## Searching among crystals of space group Fm-3m for a wanted transverse speed of sound

My aim was to find a crystal among 11 crystals of space group Fm-3m with a transverse speed of sound of 3.850 km/s, allowing a deviation of 0.070 km/s. Each candidate was calculated separately with LDA in the unnamed plane-wave code.

I started from earlier calculations of the volume per atom, which I collected for all candidates in this table:

```
candidate  volume per atom (Å³)
BaSrNb2O6                12.937
CaSiF6                   14.549
BaLaFe2O6                11.001
BaLaTi2O6                11.889
CoPt7                    14.308
BaSrHf2O6                13.742
BaLaZr2O6                14.004
Zn6SnO8                  10.240
LiAg7                    15.736
LiPd7                    13.810
LiPt7                    14.274
```

Among crystals of space group Fm-3m, a larger volume per atom mostly goes with a lower transverse speed of sound, according to earlier results. This helped me decide which candidate to try.

I began the search with LiAg7 and obtained 1.991 km/s. The value was too low. I therefore picked BaLaTi2O6, with a smaller volume per atom of 11.889 Å³, and got 4.151 km/s. I drew a straight line through my last two results, which reaches the target at a volume per atom of roughly 12.425 Å³. I therefore chose BaSrNb2O6, whose volume per atom is 12.937 Å³, and got 3.848 km/s. I took this crystal as the answer, having made three runs.